## Searching among crystals of space group R3 for a target minimum direct gap

This part of the report searches 12 crystals of space group R3 for one with a minimum direct gap of 3.298 eV, within 0.100 eV, and the minimum direct gap of each candidate is calculated in turn with PBEsol in GPAW.

The following table summarises the volume per atom of each candidate as known from earlier calculations.

```
candidate  volume per atom (Å³)
SiGe                       21.4
CsKSnH6O6                  11.3
AlGa3O6                     9.6
ZnCdGe2O6                  10.6
Mg2HfSnO6                  11.4
MgTiAs2S6                  20.4
Mg2SiGeO6                   9.4
Zr3Si3N8                   11.6
AlGa2InS6                  18.8
NaLiTa2O6                  11.4
MgHf2ZnO6                  11.5
Na2BiSbO6                  12.4
```

Earlier results for crystals of space group R3 show that those with a larger volume per atom mostly have a smaller minimum direct gap, and this trend was used to guide the choice of candidates. The first calculation was done for MgTiAs2S6, and the result is 1.061 eV. The result is too low, which points to a smaller volume per atom. The next candidate is therefore Na2BiSbO6, with a volume per atom of 12.4 Å³, and it gives 0.787 eV. This does not fit the rule of thumb, since the result for Na2BiSbO6 is further from the target, which means that more than the volume per atom is involved, and the search continues. Since the result is too low, I chose a crystal with a smaller volume per atom next, namely AlGa3O6 (9.6 Å³), and it gives 3.261 eV. Since this result lies within the tolerance, this crystal is the one being looked for, and the search was complete after three runs.